The target is a density of 6.2 g/cm³ for GaIn3O6 (R3), with a tolerance of 0.1 g/cm³. We vary the share of In replaced by Al and calculate each setting with MACE-MPA-0 in MACE 0.3.16. For this question the available settings are 0, 33.3, 66.7 and 100 %. Intermediate values cannot be run.

We start at 100 % and obtain 4.5 g/cm³. Because the first run already sat at the end of the range and came out too low, every remaining setting lies on one side of it. We therefore continued with 66.7 % and obtained 5.6 g/cm³. From the last two runs, a linear estimate gives about 49 %. At 33.3 %, the nearest available setting, the result is 6.3 g/cm³. This is within the tolerance, so the search ends here.